# Screening crystals that contain niobium for a target formation energy

Among 10 crystals that contain niobium, a crystal with a formation energy of -2.462 eV/atom, within 0.090 eV/atom, is sought. The candidates are calculated individually with r2SCAN in GPAW 26.7.0. The candidates and their mean atomic mass, which is already known, are given below.

```json
[
  {"candidate": "YNbCd2O6 (Cc)", "mean atomic mass (u)": 50.3},
  {"candidate": "HfTi2NbSi4 (Pmmm)", "mean atomic mass (u)": 59.9},
  {"candidate": "ZrNbO4 (P-4m2)", "mean atomic mass (u)": 41.4},
  {"candidate": "TiNb2NiCu6 (P4mm)", "mean atomic mass (u)": 67.4},
  {"candidate": "ZrNbN2 (Imma)", "mean atomic mass (u)": 53.0},
  {"candidate": "TiTa2Nb3N6 (P3m1)", "mean atomic mass (u)": 64.4},
  {"candidate": "Ta5NbN6 (P-62m)", "mean atomic mass (u)": 90.1},
  {"candidate": "TiNbN2 (I4_1/amd)", "mean atomic mass (u)": 42.2},
  {"candidate": "ZrHfNb2S8 (C2/m)", "mean atomic mass (u)": 59.3},
  {"candidate": "NbNi3 (Pmmn)", "mean atomic mass (u)": 67.2}
]
```

Among crystals that contain niobium, a higher mean atomic mass has in earlier results mostly gone together with a higher formation energy. The search makes use of this tendency.

For the first candidate, NbNi3, the formation energy comes out as -0.285 eV/atom.

Since the value exceeds the target, the next candidate has a lower mean atomic mass. This is ZrNbO4 (41.4 u), which yields -3.144 eV/atom.

On a linear estimate from the last two results, a mean atomic mass of roughly 47.6 u is required. The nearest remaining candidate is YNbCd2O6, at 50.3 u, which yields -2.429 eV/atom.

This is the crystal that was sought, and the search ends here.